### Finding the biaxial strain in the (0001) plane that gives WMo3S8 (P-6m2) a chosen mean nearest-neighbour distance

Calculations with PBE+D3(BJ) in the unnamed plane-wave code are used to find the biaxial strain in the (0001) plane at which the mean nearest-neighbour distance of WMo3S8 (P-6m2) comes to 2.4082 Å, within 0.0010 Å. Only the settings -1, 0, +1 and +2 % are available for runs.

At 0 %, the first run yields 2.4015 Å. Here the value is too low, and stretching a crystal usually moves its atoms apart. This points to +1 % as the next setting, which yields 2.4084 Å. The result lies within the tolerance, and the search stops here. Between the runs, the value would equal 2.4082 Å at roughly +0.97 %.